A screen of crystals of three elements for a chosen band gap

Among 12 crystals of three elements, we look for a band gap of 2.707 eV, give or take 0.200 eV. The candidates are calculated one after another using HSE03 in the unnamed code. Structural relaxation was done in a separate step with PBEsol, ahead of these calculations. The table below gives the known mean atomic mass of each candidate.

| candidate | mean atomic mass (u) |
|---|---|
| InAu6Sb (Pmm2) | 177.3 |
| PbSO4 (Pmn2_1) | 50.5 |
| Mg7ZnS8 (Cmmm) | 30.7 |
| Ga4SbAs3 (P-43m) | 78.2 |
| CaIrO3 (Cmcm) | 56.1 |
| Ge3CO8 (C2) | 29.8 |
| CeNiAs (P6_3/mmc) | 91.2 |
| TaCrN2 (Cm) | 65.2 |
| InBi3N4 (I4/mmm) | 99.7 |
| GaBiO3 (R32) | 65.3 |
| BaSnO3 (cubic perovskite) | 60.8 |
| GaAlAs2 (R3m) | 61.6 |

We let earlier results for crystals of three elements guide the choice. In those, the ones with a higher mean atomic mass mostly have a smaller band gap.

First up is CeNiAs. Its band gap is 0.000 eV. We need to go up, so we try a lower mean atomic mass: Mg7ZnS8 at 30.7 u, which gives 2.754 eV. That matches the target of 2.707 eV, so this is the crystal we were looking for, found after two runs.